# Identifying a crystal with a given elastic constant C33 among crystals of space group R3

Among 11 crystals of space group R3, the crystal with an elastic constant C33 of 275.67 GPa, within 5.00 GPa, was searched for by calculating candidates individually with MACE-MPA-0 in MACE.

Prior calculations have established the volume per atom of all the candidates, and we summarise them as follows.

| candidate | volume per atom (Å³) |
|---|---|
| MnCo3Ge3Pb | 14.5 |
| TiAl2BiO6 | 10.7 |
| Ti2GaCuO6 | 10.6 |
| MgHf2ZnO6 | 11.9 |
| Mg2Zn2GeSn3O12 | 11.4 |
| Sc2Al5InO12 | 9.9 |
| Li2TaAsO6 | 10.0 |
| Lu4Y2O9 | 13.1 |
| Ni4Si3Sn | 12.6 |
| InFeBi2O6 | 14.1 |
| LiCuIr2O6 | 10.3 |

Earlier data for crystals of space group R3 suggest that the volume per atom and the elastic constant C33 vary in opposite directions: where the volume per atom is larger, the elastic constant C33 is mostly lower. The choice of candidates followed this pattern.

We began with Lu4Y2O9, for which the elastic constant C33 was calculated to be 197.18 GPa. Since the value was too low, Ti2GaCuO6 was calculated next, its volume per atom of 10.6 Å³ being smaller. The result was 248.56 GPa. To raise the value, a candidate with a smaller volume per atom was selected. Sc2Al5InO12, with 9.9 Å³, gave 276.82 GPa. As the value lies within the tolerance, this is the crystal sought, found after three runs.